The question is which share of Si replaced by Ge brings the lattice parameter c of Si3Sn (P3m1) to 6.86 Å within 0.01 Å. I calculate this with PET-OMat-S in UPET. The available settings are 0, 33.3, 66.7 and 100 %, and I have no runs between them.

The first run, at 33.3 %, gives 6.78 Å. The value is too low. With only one run the direction is unknown, so I try 66.7 % next, which gives 6.87 Å. With this, the search is done. The result is within the tolerance, and it took two runs. Exactly 6.86 Å would correspond to about 63.0 %, interpolated between the runs.